The search asks which of 13 crystals that contain phosphorus has a maximum zone-centre phonon frequency without LO shift of 1437.6 cm⁻¹, within 20.0 cm⁻¹. The maximum zone-centre phonon frequency without LO shift is calculated with PET-OMat-S in UPET, one candidate at a time. Values of the mean nearest-neighbour distance for all candidates, taken from earlier calculations, appear in the following table.

| candidate | mean nearest-neighbour distance (Å) |
|---|---|
| Al2In4Sb3P3 (Cm) | 2.59 |
| AlIn2Sb2P (P3m1) | 2.62 |
| TaVP2 (Imm2) | 2.44 |
| AlGa5As3P3 (Cm) | 2.41 |
| Ga4Sb2PN (R3m) | 2.35 |
| Ge3P2N2 (P2_1/m) | 2.01 |
| SrCdSn2P4 (I-4) | 2.60 |
| Mg3Cu3P4 (P-43m) | 2.42 |
| GeP2Te4 (I-4m2) | 2.78 |
| Al5BiP4 (I-4) | 2.42 |
| InB2PN2 (Cm) | 1.58 |
| Al2GaAs2P (Cm) | 2.42 |
| MnP4 (I4/mmm) | 2.20 |

Since earlier results for crystals that contain phosphorus show that those with a larger mean nearest-neighbour distance mostly have a lower maximum zone-centre phonon frequency without LO shift, the mean nearest-neighbour distance served as a guide in choosing the next candidate.

The first candidate is AlGa5As3P3, which gives 412.9 cm⁻¹.

The result is too low. A crystal with a smaller mean nearest-neighbour distance is chosen next, namely InB2PN2, with 1.58 Å, and the calculation gives 1442.2 cm⁻¹.

That result matches the target of 1437.6 cm⁻¹, so this crystal is the one that was sought.